The question addressed is which of 8 crystals of space group P4/mmm reaches a density of 5.268 g/cm³, within 0.100 g/cm³. The density is obtained candidate by candidate from r2SCAN calculations in VASP.

The mean atomic mass of each candidate is already known and is listed below.

| candidate | mean atomic mass (u) |
|---|---|
| Ca2ScTaO6 | 40.2 |
| Mg5ZnO6 | 23.6 |
| Co2NiRuSi8 | 41.9 |
| NbCo2Pt | 101.5 |
| La2AlFeO6 | 45.7 |
| Ca2YPC | 42.4 |
| CuGePF | 46.5 |
| BaTi2SnO6 | 44.8 |

In earlier results for crystals of space group P4/mmm, the crystals with a higher mean atomic mass mostly also have a higher density. The search makes use of this.

The first calculation, for BaTi2SnO6, gives 6.000 g/cm³.

This is too high, so a crystal with a lower mean atomic mass is taken next. The choice is Ca2ScTaO6, with a mean atomic mass of 40.2 u, and it gives 5.162 g/cm³.

The value is below the target. A higher mean atomic mass is therefore sought, and Co2NiRuSi8 (41.9 u) is calculated next, giving 5.268 g/cm³.

This crystal therefore meets the target of 5.268 g/cm³, and the search concludes after three runs.